Screening of crystals of space group P-6m2 that contain oxygen for a given minimum direct gap

Among 9 crystals of space group P-6m2 that contain oxygen, a crystal with a minimum direct gap of 1.911 eV, within 0.040 eV, is sought. Candidates are calculated one after another with WC, using GPAW. Prior to these calculations, the structures had been relaxed with r2SCAN.

For all candidates, the mean atomic mass is available beforehand, as listed below.

```
candidate,mean atomic mass (u)
Ga2CuAgO4,46.9
CuAgBi2O4,81.7
LuSc2AlO6,38.8
Y2CuAgO4,51.7
SrPt2PbO6,78.1
Al2CuAgO4,36.2
Sc2CuAgO4,40.7
BaSrPt2O6,71.1
LuGaIn2O6,57.0
```

In earlier results for crystals of space group P-6m2 that contain oxygen, the mean atomic masses and minimum direct gaps mostly move in opposite directions: a higher mean atomic mass goes with a smaller minimum direct gap. The search draws on this.

For CuAgBi2O4, the first candidate, the result is 1.253 eV. This is below the target, so a crystal with a lower mean atomic mass is taken next. The choice is BaSrPt2O6, whose mean atomic mass is 71.1 u, and it gives 1.893 eV. After two runs, BaSrPt2O6 is found to meet the target, with 1.893 eV.